Which pressure gives Mg4Zn3O7 (R-3m) the desired band gap

The goal is a band gap of 3.412 eV for Mg4Zn3O7 (R-3m), within 0.010 eV. We vary the pressure and calculate with LAK in VASP. The crystal structures were relaxed with r2SCAN beforehand. Calculations are available only at 0, 2, 4 and 8 GPa.

At 8 GPa, the result is 3.635 eV.

The search began at an end of the available settings. That result exceeds the target. The next candidate is 4 GPa, on the only side left. It yields 3.510 eV.

A linear estimate from the last two runs gives about 0.9 GPa. We run at 0 GPa, the closest setting, and obtain 3.375 eV.

Drawing a straight line through the last two results points to about 1.1 GPa. At the nearest setting, 2 GPa, the result is 3.444 eV.

Between the neighbouring settings 0 GPa and 2 GPa, the result passes through the target of 3.412 eV. Neither setting is within the tolerance. The nearest result is 3.444 eV at 2 GPa. By linear interpolation, the target would be reached at about 1.1 GPa.